Among 10 crystals that contain potassium, one with a formation energy of -1.03 eV/atom, within 0.07 eV/atom, is to be found. Candidates are calculated one by one with PBEsol in Quantum ESPRESSO 7.5.

The table below lists the mean nearest-neighbour distance for each candidate, taken from earlier calculations.

\begin{tabular}{lrr}
\hline
candidate & structure & mean nearest-neighbour distance (Å) \\
\hline
CsKPt4Se6 & R3m & 2.611 \\
K2MnCuF6 & Fm-3m & 2.179 \\
K2InCuCl6 & Fm-3m & 2.664 \\
KLiSe & P4/nmm & 2.846 \\
K2AgAs & P6\_3/mmc & 3.037 \\
KLaC2O6 & Pmn2\_1 & 1.549 \\
KLaHf2O6 & I-42m & 2.179 \\
KSrGeO3F & P-6m2 & 2.023 \\
KScRu2O6 & I-42m & 2.026 \\
K3SbO4 & P-43n & 2.185 \\
\hline
\end{tabular}

Among crystals that contain potassium, a larger mean nearest-neighbour distance mostly goes with a higher formation energy, according to earlier results. This helps us choose the next candidate.

1. A calculation for KScRu2O6 comes first and yields -1.65 eV/atom.
2. Too low. We therefore choose K3SbO4, whose mean nearest-neighbour distance is larger (2.185 Å), and find -1.57 eV/atom.
3. This is too low, so we turn to a crystal with a larger mean nearest-neighbour distance: CsKPt4Se6, with 2.611 Å. It gives -0.63 eV/atom.

At this point the search stops without a match. From the results so far and the rule that guided the search, the crystal we want should have a mean nearest-neighbour distance between 2.185 Å and 2.611 Å, yet none of the untried candidates falls in that range. The closest result came from CsKPt4Se6, with -0.63 eV/atom.